**Which of the crystals that contain arsenic has the wanted transverse speed of sound?**

Here the question is which of 15 crystals that contain arsenic has a transverse speed of sound of 2.544 km/s, within 0.060 km/s. To answer it, I calculate the transverse speed of sound with SevenNet-l3i5 in SevenNet 0.13.0, one crystal at a time.

For every candidate I already know the mean atomic mass, as the following table shows.

| candidate | mean atomic mass (u) |
|---|---|
| CdSnAs2 (P-4m2) | 95.2 |
| Sr2AsF (P4/mmm) | 67.3 |
| LiZnAs (half-Heusler) | 49.1 |
| B5SbAs4 (R3m) | 47.5 |
| TaWMo2As4 (Pmm2) | 107.0 |
| Rb2Cd8As5P (Pm) | 92.2 |
| Al6As5P (P3m1) | 47.3 |
| InAs (wurtzite) | 94.9 |
| AlGa2As3 (I-4m2) | 65.2 |
| Al3BSb2As2 (Pmm2) | 60.6 |
| GaInBiAs (P3m1) | 117.1 |
| Al3InSb2As2 (Pmm2) | 73.6 |
| AlSb3As4 (Pmm2) | 86.5 |
| Al2AsP (R-3m) | 40.0 |
| GaInAsN (P3m1) | 68.4 |

Earlier results for crystals that contain arsenic show that those with a higher mean atomic mass mostly have a lower transverse speed of sound. I use this to guide my choice.

I start with Al2AsP, whose transverse speed of sound comes out as 3.158 km/s. To bring the value down, I go to a crystal with a higher mean atomic mass: AlGa2As3 (65.2 u). It gives 2.548 km/s. This is the crystal I was looking for, so the search ends here.